**PtTe2 (CdI2 type): setting the density by changing the pressure**

This search looks for the pressure at which the density of PtTe2 (CdI2 type) comes to 10.37 g/cm³, within 0.03 g/cm³. Each run uses PBE+D3(BJ) in VASP 6.6.1. Only the values 0, 1.5, 3 and 4.5 GPa can be sampled in the calculations.

We start at 4.5 GPa. The result is 10.92 g/cm³. The value is too high at this point. We moved to 1.5 GPa, since pressure raises the density. The new value is 10.56 g/cm³. A linear estimate from the last two runs puts the target near −0.1 GPa. The closest setting is 0 GPa. It gives 10.36 g/cm³. This meets the target of 10.37 g/cm³ within the tolerance. The search ends.